A search among crystals of 5 elements for a wanted value of effective hole mass

The question is which of 11 crystals of 5 elements has an effective hole mass of 0.54 mₑ, within 0.04 mₑ. The effective hole mass was calculated for one candidate at a time, with PBEsol in VASP. The band gap of each candidate is known from earlier calculations and is listed below.

```
candidate        structure  band gap (eV)
Mg3Zn2Cd5Se4S6          P1           1.23
K4AgAuSbAs              Cm           1.02
Mg2ZnCdSO3              Pm           0.69
AlGa3InAs4P             Cm           0.50
BaAlGaH2O3           P-62c           2.71
BaLiAgGeSe4            I-4           0.60
Ba3Sr2Ta2Nb2O15       P3m1           3.05
Mg4Cd4TeSe3S4         Imm2           1.19
K2Li3TlI3Br3            Cm           3.30
Zn2Cd2TeSeS2          Fmm2           0.70
NaAl2Ag3B2S8            C2           2.12
```

Among crystals of 5 elements, a larger band gap has generally gone together with a larger effective hole mass in earlier results. The selection here is guided accordingly.

For the first candidate, Ba3Sr2Ta2Nb2O15, the effective hole mass comes out as 1.46 mₑ.

That is too high, so the next candidate should have a smaller band gap: K4AgAuSbAs, at 1.02 eV. It gave 1.38 mₑ.

Since the result is above the target, I chose a crystal with a smaller band gap, namely AlGa3InAs4P (0.50 eV), which gave 0.31 mₑ.

A linear estimate from the last two results points to a band gap near 0.61 eV. The closest remaining candidate is BaLiAgGeSe4, at 0.60 eV, which gives 0.56 mₑ.

With this result, the crystal sought has been found, after four runs.